The question was at which pressure VHI (P6_3/mmc) would have a lattice parameter a of 4.6846 Å, to within 0.0100 Å. Calculations with PBE in GPAW were used to answer it. For this question, the available settings were 0, 2, 4 and 6 GPa, and each run used one of these values.

I started at 0 GPa, which gave 4.7995 Å. At this point the value was too high. From physics, pressure usually shortens the lattice parameters. Following this, 2 GPa was run next and gave 4.7180 Å.

The change went the right way but fell short of the target, so I went further, to 6 GPa. It gave 4.6006 Å. The last two runs, joined by a straight line, pointed to about 3.1 GPa. Since the nearest available setting was 4 GPa, the run was made there. It gave 4.6538 Å. The search ended without a suitable setting. The target of 4.6846 Å lay between the results for 2 GPa and 4 GPa, which are neighbouring settings, but neither result was within the tolerance. The closer one was 4 GPa, with 4.6538 Å, and a straight line between the two results reached the target at about 3.0 GPa.